### Finding the pressure that gives KNaTa2O6 (Amm2) a set band gap

We want the pressure at which the band gap of KNaTa2O6 (Amm2) reaches 2.200 eV, within 0.005 eV. PBEsol calculations in VASP answer this. Only a fixed set of settings is available: 0, 2.5, 5, 7.5 and 10 GPa.

We start at 2.5 GPa. The result is 2.179 eV.
The value is too low. One run does not show which way to go, so we try 5 GPa. It gives 2.203 eV.
We are within the tolerance now, and the search stops after two runs.
We interpolate between the runs. Exactly 2.200 eV comes at about 4.69 GPa.